Screening crystals of four elements for a target band gap

Among 11 crystals of four elements, we searched for one with a band gap of 2.78 eV, within 0.10 eV, calculating one candidate at a time with SIESTA at the vdW-DF-C09 level. All calculations were carried out on structures that had been relaxed beforehand using r2SCAN.

For every candidate, the mean atomic mass was available beforehand and is given below.

```
candidate     structure  mean atomic mass (u)
Al2GeO4F2          Pnma                 25.40
ZrTiPt2Si2       Pmn2_1                 97.57
Ta2Nb2VC5           R3m                 65.87
Co2Ni2RuSi10        R3m                 41.14
Zn4Si3GeN8          P-4                 33.15
Al2GaSbP2          Imm2                 51.23
SrZrAl2O6           R32                 32.88
BaCaHf2O6          Amm2                 63.04
TiNbPb2O6           R3m                 65.12
Hf3Mo3C2N4        P-3m1                 75.28
AlGaBN3            P3m1                 24.92
```

Since earlier results for crystals of four elements show that a higher mean atomic mass mostly goes with a smaller band gap, the candidates are chosen with this in mind. For the first candidate, Hf3Mo3C2N4, the calculation gives 0.00 eV. As the result is too low, Co2Ni2RuSi10 was taken next because of its lower mean atomic mass, 41.14 u, and it gives 0.00 eV. The value lies below the target, and the next candidate, AlGaBN3, has a lower mean atomic mass of 24.92 u. It yields 2.83 eV. The target of 2.78 eV is met by AlGaBN3, with 2.83 eV, after three runs.